### Finding the pressure that gives TaNbC2 (P-6m2) the wanted maximum zone-centre phonon frequency without LO shift

We look for the pressure that gives TaNbC2 (P-6m2) a maximum zone-centre phonon frequency without LO shift of 777 cm⁻¹, within 3 cm⁻¹, using PBEsol calculations in VASP. You may choose from 0, 5, 10 and 20 GPa, and no other settings are possible.

The first run, at 0 GPa, gives 745 cm⁻¹. Since the starting setting was an extreme one and its result came out too low, the search can only move in one direction. Trying 10 GPa gives 775 cm⁻¹. The target of 777 cm⁻¹ is now met within the tolerance, and the search is complete.